Among 11 films with (11-20) faces, we look for an ionisation energy of 5.1 eV within 0.1 eV, running PBE calculations in CP2K for one candidate at a time. Earlier calculations give the band gap for each candidate, as the table lists.

\begin{tabular}{lrrr}
\hline
candidate & crystal structure & film & band gap (eV) \\
\hline
Si3GeSnC3(11-20) & P3m1 & 6.8 Å & 0.4 \\
Y3C2I(11-20) & P-3m1 & 7.5 Å & 0.5 \\
Cd2SeS(11-20) & P3m1 & 8.6 Å & 1.7 \\
GeTe(11-20) & R3m & 6.3 Å & 0.6 \\
Al2AsP(11-20) & R3m & 3.9 Å & 2.2 \\
YBiO3(11-20) & P3m1 & 3.8 Å & 3.3 \\
MgSiN2(11-20) & R3m & 4.6 Å & 1.2 \\
CdS(11-20) & NiAs type & 15.3 Å & 1.0 \\
AlGaO3(11-20) & R-3 & 9.9 Å & 2.2 \\
AlBN2(11-20) & P3m1 & 8.6 Å & 2.8 \\
K2NaCl3(11-20) & P-3m1 & 8.6 Å & 4.3 \\
\hline
\end{tabular}

Earlier results for films with (11-20) faces show that those with a larger band gap mostly have a higher ionisation energy, and this guides the choice. We start with Y3C2I(11-20), which gives 2.8 eV. The result is too low, so we move to a crystal with a larger band gap: YBiO3(11-20), with 3.3 eV. It gives 5.5 eV. A linear estimate from the last two results suggests a band gap of roughly 2.9 eV. The closest remaining candidate is AlBN2(11-20), with 2.8 eV, whose calculation yielded 5.2 eV. With 5.2 eV, AlBN2(11-20) reaches the target of 5.1 eV. The search takes three runs.